A band gap of 6.002 eV, within 0.200 eV, is sought among 11 crystals that contain oxygen. The band gap of each candidate is obtained separately from a revPBE+D3(BJ) calculation in Quantum ESPRESSO. Structural relaxation was done separately, with PBE, prior to the calculations reported here. What is known beforehand is the mean atomic mass of each candidate, as given below.

| candidate | structure | mean atomic mass (u) |
|---|---|---|
| SiGeO4 | P6_3 | 27.45 |
| MgZnO2 | Cmmm | 30.42 |
| MgGeO3 | R-3 | 28.99 |
| MgSiO3 | R-3 | 20.08 |
| Ga2O3 | R-3c | 37.49 |
| K4Sb2O5 | Amm2 | 43.63 |
| MgSnO3 | R-3 | 38.20 |
| Al2O3 | R-3c | 20.39 |
| La2SO2 | P-3m1 | 68.38 |
| In2O3 | R-3c | 55.53 |
| GaPO4 | P3_121 | 27.45 |

The choice is guided by earlier results for crystals that contain oxygen, in which the band gap mostly falls as the mean atomic mass rises.

The first candidate is La2SO2, with a calculated band gap of 3.188 eV.

To bring the result up, a crystal with a lower mean atomic mass is needed, and K4Sb2O5, with a mean atomic mass of 43.63 u, gives 0.000 eV.

Contrary to the rule of thumb, K4Sb2O5 took the result further from the target, which shows that the mean atomic mass does not decide the matter alone. The search goes on. As the result is too low, the search moves to a lower mean atomic mass and takes MgSiO3 (20.08 u), which comes out at 5.981 eV.

The result lies within the allowed deviation from the target, and this crystal ends the search.